Which of these 13 crystals of three elements has an effective hole mass of 0.444 mₑ, to within 0.090 mₑ? We work through them one at a time with SCAN in VASP. Keep in mind that the geometries were taken from a PBE relaxation done beforehand. Before starting, it helps to have the band gap of each candidate at hand. These values come from earlier calculations:

| candidate | structure | band gap (eV) |
|---|---|---|
| PbBrF | P4/nmm | 2.9 |
| Al4SbAs3 | P-43m | 1.0 |
| MgMnSe2 | P-3m1 | 1.2 |
| Pb5Te4S | I4/mmm | 0.6 |
| Si7SnC8 | Pm | 1.8 |
| SnC2O6 | C222 | 2.6 |
| BaCO3 | Pnma | 4.8 |
| PbClF | P4/nmm | 3.7 |
| Al5P4N | Imm2 | 0.9 |
| AgAsS2 | R-3m | 0.4 |
| HfPb4O6 | R-3c | 1.7 |
| HfSnS4 | Pc | 0.6 |
| ZnSiN2 | P3m1 | 0.9 |

Earlier results tell us that for crystals of three elements, the effective hole mass is mostly larger when the band gap is larger. That guides the choice here.

First up is AgAsS2, with a result of 0.268 mₑ. To bring the value up we choose a larger band gap: Pb5Te4S has 0.6 eV and gives 0.127 mₑ. The value for Pb5Te4S moved the wrong way, which shows that the band gap is not the whole story. We keep going. To bring the value up we choose a larger band gap: MgMnSe2 has 1.2 eV and gives 0.403 mₑ. This is within the tolerance, so the search ends with this crystal after three runs.